# Finding a target substitution energy within bismuth-doped crystals

We search 8 bismuth-doped crystals for one with a substitution energy of 1.785 eV to within 0.050 eV. Candidates are calculated one after another using PBE in the unnamed plane-wave code.

Earlier calculations provide the distance to the site's neighbours for every candidate. These values are collected below.

```
candidate   crystal structure                             defect  mean distance to neighbours (Å)
TeSe5                      P1         Bi-doped, cell of 30 atoms                             2.76
NaSnP                  P6_3mc         Bi-doped, cell of 24 atoms                             2.70
AlGaCu2Se4                I-4         Bi-doped, cell of 32 atoms                             2.66
ZnSnAs2                 P-4m2         Bi-doped, cell of 32 atoms                             2.86
Ni8Si3Ge5                  Pm         Bi-doped, cell of 32 atoms                             2.60
Ta2PdSe3S3                  –  Bi-doped, sheet, cell of 27 atoms                             2.92
Si5GeN8                   I-4         Bi-doped, cell of 56 atoms                             2.19
SiGe6C                   P3m1         Bi-doped, cell of 32 atoms                             2.66
```

Earlier results for bismuth-doped crystals show that those with a larger distance to the site's neighbours mostly have a lower substitution energy. This tendency guides the choice among the candidates.

Starting with Bi-doped Si5GeN8, we obtain a substitution energy of 6.338 eV. The result lies above the target. Moving to a larger distance to the site's neighbours, we calculate Bi-doped NaSnP (distance to the site's neighbours 2.70 Å) and find 0.842 eV. The last two results define a straight line that reaches the target at a distance to the site's neighbours of about 2.61 Å. The nearest candidate still available is Bi-doped Ni8Si3Ge5, with 2.60 Å, and its result is 1.757 eV. This crystal matches the target of 1.785 eV within the tolerance and is the one that was looked for.